**Matching a target maximum zone-centre phonon frequency without LO shift within crystals that contain tin**

The aim is to find, among 12 crystals that contain tin, a crystal with a maximum zone-centre phonon frequency without LO shift of 709 cm⁻¹, to within 20 cm⁻¹. Each candidate is calculated in turn with MACE-MPA-0+D3(BJ) in MACE 0.3.16. Known bulk moduli from earlier calculations, one per candidate:

```
candidate          bulk modulus (GPa)
ZnSn3O4 (Pmm2)                     42
Sr2SnPbO6 (Fm-3m)                 135
SiGe2SnO8 (Cmm2)                  225
CdSnO3 (R32)                      147
ZrTiSn2S8 (P2)                     44
Sn2SeS3 (P3m1)                     38
Mg4GeSnO8 (P2/m)                  145
Sn3Se4S2 (P3m1)                    31
Sc2CdSnO6 (P-3m1)                  91
Al2SnO5 (Pnma)                    123
SrSn2PbO6 (Pmm2)                  128
SiGeSn2O8 (I-4)                   210
```

Among crystals that contain tin, a higher bulk modulus has mostly gone with a higher maximum zone-centre phonon frequency without LO shift in earlier results. This guides which candidate I try next. Starting with ZrTiSn2S8, I obtain 330 cm⁻¹. Since the value falls short, I move to a higher bulk modulus and choose Mg4GeSnO8 (145 GPa). The result is 700 cm⁻¹. This crystal meets the target, which ends the search after two runs.